Here it is shown how the strain along [100] under uniaxial stress can be found at which the density of Sr2TiNbO6 (P4/mmm) equals 5.418 g/cm³ to within 0.010 g/cm³. Each run is a calculation with PBEsol in GPAW 26.7.0. Runs are restricted to a fixed set of settings, namely -3, -1.5, 0, +1.5 and +3 %.

First, the calculation is run at 0 %, giving 5.510 g/cm³. A value that is too high has been obtained. As stretching a crystal usually lowers its density, the next run is made at +1.5 %. This run yields 5.461 g/cm³.

A straight line through the last two runs reaches the target at about +2.8 %. The nearest setting available is +3 %, where 5.412 g/cm³ is obtained. The required accuracy has been reached, and the search is finished with three runs.

For reference, every run made so far is given below, in order.

| strain (%) | density (g/cm³) |
|---|---|
| 0 | 5.510 |
| 1.5 | 5.461 |
| 3 | 5.412 |